### Matching a required density within crystals of space group P-3m1

The task in this entry is to find, among 14 crystals of space group P-3m1, one whose density is 13.4 g/cm³ within 0.4 g/cm³. Each candidate is calculated separately with MEAM in LAMMPS 22 Jul 2025.

The mean atomic mass of each candidate is already known and is listed below.

```
candidate  mean atomic mass (u)
Co2Cu                      60.5
Cu2Pt                     107.4
MgAl2                      26.1
Ni2Pt                     104.2
Co3Pd                      70.8
Al3Ni2                     39.7
Co5Cu                      59.7
Co3Cu2                     60.8
TiAl3Ni2                   41.0
TiAl2Ni3                   46.3
NiPd5                      98.5
FeCo2                      57.9
LiMg2                      18.5
FeCo3                      58.2
```

Among crystals of space group P-3m1, a higher mean atomic mass has mostly gone with a higher density in earlier results. I let this guide which candidate to try. Beginning with FeCo3, I get 8.6 g/cm³. Too low. I therefore pick NiPd5, whose mean atomic mass is higher at 98.5 u, and obtain 11.5 g/cm³. The result stays under the target, so the next candidate should have a higher mean atomic mass. For Cu2Pt, with 107.4 u, I get 13.5 g/cm³. This crystal meets the target of 13.4 g/cm³, so the search ends here.